This section looks for a crystal among 11 crystals that contain gallium whose transverse speed of sound is 3.56 km/s, give or take 0.07 km/s. Candidates are calculated one by one with SevenNet-0 in SevenNet. Earlier calculations give the mean nearest-neighbour distance of each candidate, as listed below.

```
candidate,structure,mean nearest-neighbour distance (Å)
Y3ScGa2N6,C2/m,2.282
Ga4InSb4P,Cm,2.595
AlGaInN3,P3m1,1.965
Sc2AlGa2N5,R3m,2.145
AlGaTeSeS,Cc,2.392
Hf2GaC,P6_3/mmc,2.449
Al3Ga2P4N,Cm,2.205
Al3GaIn2P6,P31m,2.409
AlGa3In2N6,P1,1.977
Ga7As2P5,R3m,2.387
Zn2AlGa3O8,R-3m,1.973
```

Earlier results for crystals that contain gallium show that those with a larger mean nearest-neighbour distance mostly have a lower transverse speed of sound, which helps guide the choice here.

The search opens with AlGaTeSeS, and its transverse speed of sound is 1.83 km/s. The last result is too low, which points to a crystal with a smaller mean nearest-neighbour distance. For Zn2AlGa3O8, with 1.973 Å, we get 3.53 km/s. This is the crystal we were looking for, so the search stops here.